### Finding the biaxial strain in the (001) plane that gives Au3PdSn2 (C2/m) its wanted volume per atom

This search targets a volume per atom of 20.87 Å³, within 0.02 Å³, for Au3PdSn2 (C2/m). The variable is the biaxial strain in the (001) plane, and PBE calculations in VASP supply each value. We restrict the runs to -0.75, 0, +0.75 and +1.5 %, and no intermediate settings are computed.

We begin at 0 % and obtain 20.99 Å³. The search now has a value that is too high. Because stretching a crystal usually gives it more volume, it turns to -0.75 %, and this run produces 20.88 Å³. This meets the target of 20.87 Å³ within the tolerance, so no further runs are needed.